## Finding the strain along [100] under uniaxial stress that gives ZrHfSi2O8 (I-4m2) the wanted transverse strain

For ZrHfSi2O8 (I-4m2), the task is to tune the strain along [100] under uniaxial stress until the transverse strain is 0.210 % to within 0.040 %. The calculations were done with PBE in VASP. For reference, the setup only allows runs at -2.4, -1.2, +1.2 and +2.4 %.

The first run, at +2.4 %, gives −0.380 %.

The value so far is too low. Since a crystal that is stretched in one direction usually shrinks across it, the next setting to try is +1.2 %, which gave −0.199 %.

A straight-line fit to the last two runs points to about −1.5 %. The nearest setting is −1.2 %, with a result of 0.221 %.

This one is inside the tolerance, which ends the search.

The table below gathers every run from the steps above, in chronological order.

```
strain (%)  transverse strain (%)
2.4                        −0.380
1.2                        −0.199
−1.2                        0.221
```